Which of these 9 crystals that contain lutetium has a band gap of 2.27 eV, within 0.20 eV? We calculate the band gap one candidate at a time with PBEsol in VASP.

From previous calculations we know the formation energy for every candidate. Here they are:

| candidate | structure | formation energy (eV/atom) |
|---|---|---|
| LuRu2Sn | Heusler | -0.3825 |
| LuCrAsS | P4/nmm | -0.8830 |
| Lu2TaNbO8 | I-4m2 | -3.1354 |
| LaLuMgO4 | Aem2 | -3.2325 |
| K2LuAuI6 | Fm-3m | -1.1910 |
| LuAu | CsCl type | -0.8559 |
| LuPtSi | Pnma | -1.2283 |
| LiLu4AlTe8 | F-43m | -1.0921 |
| LuY3S3O3 | Pm | -2.8434 |

Among crystals that contain lutetium, a higher formation energy has mostly gone with a smaller band gap in earlier results, so that is our guide here. Starting with LuCrAsS, we get a band gap of 0.00 eV. That is too low, so we moved to a crystal with a lower formation energy: LuY3S3O3, at -2.8434 eV/atom. It gives 1.97 eV. A linear estimate from the last two results points to a formation energy near -3.1419 eV/atom. The nearest remaining candidate is Lu2TaNbO8 (I-4m2) (-3.1354 eV/atom), which gives 4.19 eV. We are stopping the search at this point. Based on what we have computed and on the rule we followed, the wanted formation energy lies somewhere between -3.1354 eV/atom and -2.8434 eV/atom. None of the candidates still untried sits in that interval. For the record, LuY3S3O3's value of 1.97 eV was the closest we got.